Locating a wanted ionisation energy among films that contain zinc

Which of 12 films that contain zinc reaches an ionisation energy of 6.060 eV, within 0.060 eV? To answer this, the ionisation energy is calculated with PBE0@PBE in GPAW, one candidate after another. The crystal structures used in these calculations had previously been relaxed with r2SCAN. For each of the candidates, the band gap is known from previous calculations, as summarised in the table that follows.

\begin{tabular}{lrrr}
\hline
candidate & crystal structure & film & band gap (eV) \\
\hline
Mg3Zn2CdTe6(10-10) & P31m & 20.1 Å & 3.15 \\
ZnSi2SnO6(001) & C2/c & 5.1 Å & 5.97 \\
MgZnSe2(11-20) & P3m1 & 10.4 Å & 3.96 \\
ZnCd2Te2Se(010) & Imm2 & 6.6 Å & 2.58 \\
ZnF2(110) & rutile & 13.6 Å & 6.45 \\
Zn2BeSeS2(010) & Imm2 & 11.1 Å & 4.42 \\
Zn5SeS4(100) & Imm2 & 3.8 Å & 4.63 \\
ZnO(110) & zinc blende & 11.3 Å & 3.44 \\
K2Zn6O7(100) & P4\_2/mnm & 10.8 Å & 3.51 \\
Zn2CdSe3(11-20) & P3m1 & 8.2 Å & 3.28 \\
ZnS(110) & zinc blende & 5.7 Å & 4.28 \\
ZnCdTe2(11-20) & P3m1 & 6.6 Å & 3.37 \\
\hline
\end{tabular}

Among films that contain zinc, a larger band gap has mostly gone together with a higher ionisation energy in earlier results, which provides a guide for the search.

The search opens with ZnS(110), for which the ionisation energy comes to 7.210 eV. Because the value exceeds the target, Mg3Zn2CdTe6(10-10) is tried next, since its band gap of 3.15 eV is smaller. It returns 6.338 eV. A straight line through the last two results puts the target at a band gap of about 2.79 eV. Among the remaining candidates, ZnCd2Te2Se(010) comes nearest, with 2.58 eV, and it gives 6.036 eV. It follows that this is the crystal being looked for, found after three runs.